### Screening crystals of space group P-4m2 for a prescribed maximum zone-centre phonon frequency without LO shift

A crystal with a maximum zone-centre phonon frequency without LO shift of 554.73 cm⁻¹ within 10.00 cm⁻¹ is sought among 11 crystals of space group P-4m2. The calculations, performed one candidate at a time, employ PET-OMat-S in UPET. The volume per atom of each candidate, known from earlier calculations, is listed below.

\begin{tabular}{lr}
\hline
candidate & volume per atom (Å³) \\
\hline
HgPbS2 & 31.52 \\
B2PN & 8.77 \\
NaMgCuTe2 & 28.26 \\
CrFeN2 & 9.92 \\
NiPd2PtSi2 & 14.96 \\
ScInN2 & 15.38 \\
CrAl2FeGe2 & 15.00 \\
TiNb3Co8 & 12.54 \\
Fe3Co2Pt3 & 13.20 \\
V2AgSb3 & 19.75 \\
MnCo2Ni4Ru & 11.50 \\
\hline
\end{tabular}

The choice of the next candidate is informed by earlier results for crystals of space group P-4m2, in which the maximum zone-centre phonon frequency without LO shift tends to be lower where the volume per atom is larger.

1. The search starts with NiPd2PtSi2, which gives 358.44 cm⁻¹.
2. The result being too low, the search proceeds to B2PN, whose volume per atom of 8.77 Å³ is smaller. It returns 904.58 cm⁻¹.
3. A linear estimate places the target at a volume per atom of about 12.74 Å³. Among the candidates still available, TiNb3Co8 (12.54 Å³) lies nearest and returns 356.97 cm⁻¹.
4. From a straight line through the last two results, a volume per atom of about 11.18 Å³ is expected to meet the target. The remaining candidate nearest to this is MnCo2Ni4Ru, at 11.50 Å³, giving 265.79 cm⁻¹.
5. The result for MnCo2Ni4Ru moved away from the target, contrary to the rule of thumb, indicating that the volume per atom is not the only factor. The search continues. With the result too low, CrFeN2 is selected for its smaller volume per atom (9.92 Å³). Its calculated value is 551.02 cm⁻¹.

Its result meets the target of 554.73 cm⁻¹, so this is the crystal that was looked for.